The question is at which share of In replaced by Al the mean nearest-neighbour distance of GaIn5Te2Se4 (single layer) reaches 2.513 Å, within 0.008 Å. I answer it with MACE-MPA-0 calculations in MACE. The settings open to me are 0, 40, 60, 80 and 100 %. Nothing in between can be run.

The first run, at 60 %, gives 2.557 Å.

That is too high, and one run does not tell me which direction to go, so I tried 80 % next. It gives 2.530 Å.

A straight line through the last two runs reaches the target at about 93 %. The nearest available setting is 100 %, which gives 2.509 Å.

This is close enough to the target of 2.513 Å, and the search ends after three runs.